Band gap of Al3In5N8 (P3m1) as a function of biaxial strain in the (0001) plane

For Al3In5N8 (P3m1), the biaxial strain in the (0001) plane is sought at which the band gap equals 0.26 eV, with a tolerance of 0.01 eV. The values are obtained from calculations with PBE in Quantum ESPRESSO. Only the settings -1.6, -0.8, 0, +0.8 and +1.6 % are accessible to calculation.

The first run, at 0 %, gives 0.34 eV. The value exceeds the target, but one run gives no indication of the direction to take. A second run at +1.6 % gives 0.39 eV. The previous run departed further from the target. The search accordingly continues at -1.6 %, in the opposite direction, and returns 0.26 eV. The value falls within the accepted tolerance, which brings the search to an end after three runs.